This section searches 10 crystals of space group P4/mmm that contain palladium for a net spin moment per atom of 1.2 μB, within 0.1 μB. Each candidate is calculated in turn with r2SCAN in VASP. The crystal structures had been relaxed with PBEsol before these calculations. Earlier calculations give the density of states near the Fermi level for every candidate. They are listed below.

| candidate | DOS within 0.2 eV of the Fermi level (states/eV per atom) |
|---|---|
| CoPd | 0.8 |
| FePd6Pt | 0.9 |
| Mn2CoPd | 0.3 |
| MnPd6Pt | 1.1 |
| FePd | 0.6 |
| Fe5Co3Pd2 | 0.5 |
| Fe2Ni2Pd5Si | 0.9 |
| CoPd3 | 0.8 |
| FeCo2Pd | 0.7 |
| FePd6Sb | 0.5 |

The choice of candidates is guided by earlier results. For crystals of space group P4/mmm that contain palladium, those with a higher density of states near the Fermi level mostly have a smaller net spin moment per atom. The first candidate is Mn2CoPd. Its net spin moment per atom comes out as 2.3 μB. Too high a value calls for a higher density of states near the Fermi level. The next candidate is CoPd, at 0.8 states/eV per atom. The result is 1.2 μB. The result matches the target of 1.2 μB within the tolerance. The search ends with this crystal.